## A hunt through crystals of four elements for a target mean nearest-neighbour distance

We are looking for a crystal with a mean nearest-neighbour distance of 1.5479 Å, within 0.0300 Å, among 12 crystals of four elements. The mean nearest-neighbour distance of each candidate is calculated with r2SCAN in GPAW 26.7.0, one by one.

Each candidate's mean atomic mass is known in advance, as the table shows:

```
candidate	structure	mean atomic mass (u)
Ca2ZrTiO6	P4/mmm	31.52
Ti3Pt3Si2Ge	P-62m	95.29
TiSi2GeO8	Immm	25.39
Sr2HfTiO6	P4mm	49.76
Ta2VWN4	P3m1	81.59
Si2GeCO8	C2	22.40
GaIn2As2P	P3m1	80.03
LaYAl2O6	R3	37.78
CdHg3TeS3	P3m1	117.25
Pb4TeSeS2	Pmmm	137.44
SrCaZr2O6	Imm2	40.61
Hf2TiNiSi4	Pm	71.98
```

The choice is guided by a pattern seen earlier in crystals of four elements. Those whose mean atomic mass is higher mostly have a larger mean nearest-neighbour distance.

1. Our first calculation, for Pb4TeSeS2, gives 3.0529 Å.
2. The value lies above the target. A crystal with a lower mean atomic mass should help, so Si2GeCO8 (22.40 u) is next, giving 1.5375 Å.

This is the crystal we were looking for.